Identification of a crystal with a given ionisation energy among films that contain gallium

Among 11 films that contain gallium, one is sought whose ionisation energy equals 5.3 eV to within 0.1 eV. Candidates are calculated in turn with PBE+D3(BJ), using GPAW 26.7.0. These calculations start from structures that had been relaxed with PBE. The table below gives, for each candidate, the band gap obtained in earlier calculations.

```
candidate             crystal structure                    film  band gap (eV)
Ga2SbP(100)                      Pmn2_1                   8.3 Å           1.28
Al2Ga2BiSb2As(11-20)                  –  9 Å, As at the surface           0.70
Ga6As5P(010)                         Cm                   6.1 Å           0.40
GaBAs2(11-20)                       R3m                   3.7 Å           1.40
Ga2AsN(11-20)                      P3m1                   7.3 Å           0.58
GaIn2P3(100)                      I-4m2                   4.1 Å           1.52
Ga3In2P5(100)                      Imm2                   4.0 Å           1.88
Ga2InSb2P(11-20)                   P3m1                   8.7 Å           0.91
Ga3SbAsP(010)                        Cm                   8.2 Å           1.03
Al2Ga2BiSb2P(11-20)                   –   9 Å, P at the surface           0.61
GaN(110)                    zinc blende                   9.6 Å           1.53
```

For films that contain gallium, previous results indicate that the ionisation energy is mostly higher where the band gap is larger. The choice of the next candidate is based on this trend. For Ga3SbAsP(010), the first candidate, the calculation yields 4.9 eV. The value lies below the target. The search therefore turns to GaIn2P3(100), whose band gap of 1.52 eV is larger, and obtains 5.4 eV. This crystal therefore meets the requirement, and the search ends.